Target: a mean nearest-neighbour distance of 1.746 Å for SiC3 (P-4m2), within 0.002 Å. Setting varied: biaxial strain in the (001) plane. Method: TPSS in VASP 6.6.1. Values are available at 0, +1.5, +3 and +4.5 %. Other settings have no entries.

We start at 0 %. This gives 1.697 Å.

The current value is too low. The next setting is +1.5 %, because stretching a crystal usually moves its atoms apart. The result is 1.713 Å.

A linear estimate places the target at about +4.6 %. So the next run is at +4.5 %, which gives 1.745 Å.

This is close enough to 1.746 Å. The search is complete.